Which of 10 crystals that contain silicon has a Debye temperature of 223 K, within 20 K? We answer this by calculating candidates one by one with SevenNet-0 in SevenNet. For each candidate the volume per atom is already known from earlier calculations. These values are collected below.

| candidate | structure | volume per atom (Å³) |
|---|---|---|
| SiGe2SnO8 | P2 | 9.770 |
| TiMoSi | P-62m | 15.159 |
| TiSiP2O | Cc | 18.621 |
| CdSiAs2 | I-42d | 25.026 |
| Si2GeSnO8 | Pmmm | 9.645 |
| Ti2CoNi2Si4 | P3m1 | 13.816 |
| ZrTa2NiSi4 | Pm | 15.812 |
| Cd2SiGeN4 | Pc | 12.866 |
| NdSiO | R-3m | 19.041 |
| NbSi2BiO8 | I-4m2 | 11.957 |

Earlier results help here. Among crystals that contain silicon, those whose volume per atom is larger mostly have a Debye temperature that is lower, and this guides the choice.

We begin with Si2GeSnO8, which gives 750 K.

The value lies above the target, so the next candidate should have a larger volume per atom. We choose NdSiO (19.041 Å³) and obtain 312 K.

The result is too high. Following the rule of thumb, we pick CdSiAs2, which has a larger volume per atom of 25.026 Å³, and obtain 218 K.

This is the crystal that was sought, so the search ends here.